Target: a density of states near the Fermi level of 0.513 states/eV per atom, within 0.040 states/eV per atom, among 13 crystals with the rock-salt structure that contain phosphorus. Candidates are computed one by one using r2SCAN in VASP.

From earlier calculations, the candidates have the following mean nearest-neighbour distances:

```
candidate  mean nearest-neighbour distance (Å)
ScP                                      2.662
HoP                                      2.821
ErP                                      2.802
HfP                                      2.608
TaP                                      2.523
GaP                                      2.558
GdP                                      2.871
NbP                                      2.532
AlP                                      2.521
YP                                       2.841
WP                                       2.472
BP                                       2.158
CoP                                      2.300
```

Following earlier results for crystals with the rock-salt structure that contain phosphorus, in which a larger mean nearest-neighbour distance mostly came with a lower density of states near the Fermi level, the choice is made accordingly.

We start with WP, which gives 0.968 states/eV per atom.

Above the target, hence HfP next, whose mean nearest-neighbour distance of 2.608 Å is larger. Result: 0.403 states/eV per atom.

A linear estimate from the last two results points to a mean nearest-neighbour distance near 2.582 Å, so we take GaP (2.558 Å), the nearest remaining, and get 0.513 states/eV per atom.

That matches 0.513 states/eV per atom within tolerance, and this crystal is the one looked for, found after three runs.